The question here is which pressure sets the lattice parameter a of AlBN2 (P3m1) to 2.790 Å, within 0.003 Å, and we answer it with AM05 calculations in VASP. The available settings are 0, 4, 8 and 16 GPa, and no others.

Our first run uses 0 GPa and returns 2.850 Å. The current result is too high. It is known that pressure usually shortens the lattice parameters. The search accordingly steps to 8 GPa, where the value becomes 2.818 Å.

A linear estimate from the last two runs places the target near 15.0 GPa. We run at 16 GPa, the closest setting available, and obtain 2.790 Å. The value falls within the tolerance, and the search concludes here.